The task is to find out at which number of layers the band gap of SnS2 (CdI2 type) equals 1.400 eV, within 0.008 eV, using calculations with LDA in FLEUR. A different method, PBE+D3(BJ), was used earlier to relax the crystal structures. Only the settings 1, 2, 3 and 4 layers can be used for the runs, so we have to pick from this list.

We start at 3 layers and get 1.310 eV. Since the value is too low and we do not yet know which way to go, we add a run at 4 layers, which gives 1.232 eV. That moved the value away from the target. So we turn around and try 2 layers, which gives 1.336 eV. The last step went the right way but not far enough, so we go further, to 1 layer. This gives 1.395 eV. Good, that lies within the tolerance of the target value. The search ends here.